## Search of crystals that contain tantalum for a given formation energy

Among 12 crystals that contain tantalum, one with a formation energy of -0.619 eV/atom, within 0.020 eV/atom, is sought. Candidates are calculated one at a time with PBE+D3(BJ) in VASP 6.6.1.

The table gives the mean atomic mass, already known, for every candidate.

```
candidate            mean atomic mass (u)
TaWMo2S8 (P3m1)                        68
TaSbCl8 (P2/m)                         59
TaSnS4 (P-6m2)                         71
Ta2W2TeSe7 (Pm)                       117
TaMoSe4 (P-3m1)                        99
TaNbSeO3 (P31m)                        67
TaNbW2S8 (Pmm2)                        75
TaSn2Se3S3 (P3m1)                      83
TaMoS4 (Pmmn)                          68
TaBiS4 (Cm)                            86
Ta3Bi3Te4Se2 (P3m1)                   153
Ta2W2Se3S5 (Cm)                        94
```

Earlier results for crystals that contain tantalum show that a higher mean atomic mass mostly goes with a higher formation energy. This guides the choice among the candidates.

First candidate: TaNbW2S8, giving -1.043 eV/atom. To bring the value up, TaMoSe4 with a higher mean atomic mass (99 u) is calculated next: -0.728 eV/atom. By a straight line through the last two results, the target lies at a mean atomic mass of about 107 u. Ta2W2TeSe7 (117 u) is nearest and yields -0.606 eV/atom. With the result inside the tolerance of the target, this crystal is the one sought. The search took three runs.